The target is a band gap of 4.6 eV, within 0.1 eV, among 10 crystals that contain nitrogen. Each candidate is calculated in turn with AM05, using Elk. The crystal structures had been relaxed with PBEsol before these calculations. The table lists the candidates with their known mean atomic masses.

```
candidate  structure  mean atomic mass (u)
Y3InN4          Cmmm                 54.70
InNi3N         Pm-3m                 60.98
AlN        rock salt                 20.49
YScIn2N4        Imma                 52.44
ScV2BrN2       P-6m2                 42.46
ScV2IN2        P-6m2                 50.29
MgGeN2          R-3m                 31.24
GaAlN2          R-3m                 31.18
Ti2N          rutile                 36.58
TiTaCN          P3m1                 63.71
```

In earlier results for crystals that contain nitrogen, crystals whose mean atomic mass is higher mostly had a smaller band gap. The search follows this rule within the family.

The search opens with YScIn2N4, whose band gap comes out as 0.2 eV.

With the result too low, AlN is chosen for its lower mean atomic mass of 20.49 u. It returns 4.6 eV.

This is the crystal the search was looking for, found after two runs.